We seek, among 8 crystals of space group Imm2, one with a formation energy of -0.9286 eV/atom (tolerance 0.0300 eV/atom). Candidates are calculated one by one with PBE in SIESTA.

Earlier calculations give the volume per atom of each candidate, listed below.

\begin{tabular}{lr}
\hline
candidate & volume per atom (Å³) \\
\hline
Al2In3Sb3P2 & 29.844 \\
VNiPt & 13.149 \\
TiNiPt & 14.040 \\
Al3Sb2P & 26.973 \\
Hf2Nb3SiCN3 & 12.682 \\
Al2In3Sb3N2 & 24.179 \\
Al2In3Sb3As2 & 31.418 \\
ZrSi4Ge5 & 23.995 \\
\hline
\end{tabular}

Among crystals of space group Imm2, a larger volume per atom has mostly gone with a higher formation energy in earlier results, and we use this to choose.

1. Candidate 1 is TiNiPt, with a formation energy of -0.6818 eV/atom.
2. The value is too high. Moving to a smaller volume per atom, Hf2Nb3SiCN3 (12.682 Å³) gives -0.9448 eV/atom.

The result agrees with the target of -0.9286 eV/atom within the tolerance, so this is the crystal sought.